## Screening crystals that contain oxygen for a target band gap

Using the unnamed code with LDA, candidates from 8 crystals that contain oxygen are calculated one by one until one has a band gap of 2.24 eV within 0.10 eV. Listed below: the known mean atomic mass of all candidates.

```
candidate    structure  mean atomic mass (u)
CaPd3O4          Pm-3n                  52.9
Al2O3               Cm                  20.4
SiO2            P6_322                  20.0
TiO2       baddeleyite                  26.6
LiTaO3          P4/mbm                  47.2
SiO2            P6_422                  20.0
TaO2F         P4_2/mmc                  58.0
Hf2N2O            C2/m                  80.2
```

Guiding the choice is a trend from earlier results for crystals that contain oxygen: those with a higher mean atomic mass mostly have a smaller band gap.

With TaO2F as the starting point, the result is 2.09 eV. That is too low, so a crystal with a lower mean atomic mass is next: CaPd3O4, whose mean atomic mass is 52.9 u. It gives 0.00 eV. The result for CaPd3O4 moved away from the target, against the rule of thumb, so mean atomic mass is not all that counts. The search goes on. With the value too low, TiO2 is tried next for its lower mean atomic mass of 26.6 u. Result: 2.20 eV. The search ends here, after three runs: this crystal meets the target, 2.24 eV.